**Finding the biaxial strain in its plane that gives CrNiS2Br2 (single layer) a set film height**

We calculate the film height of CrNiS2Br2 (single layer) with PBEsol in the unnamed code at several values of the biaxial strain in its plane until it equals 5.477 Å within 0.006 Å. The calculations can be run at -1, -0.5, 0, +0.5 and +1 % and at no other setting.

The run at 0 % comes out at 5.419 Å.

Too low, but which way to go is not yet known. At -0.5 %: 5.447 Å.

Drawing a straight line through the last two results gives roughly -1.04 %. The closest setting, -1 %, yields 5.476 Å.

This matches 5.477 Å within the tolerance. The search ends after three runs.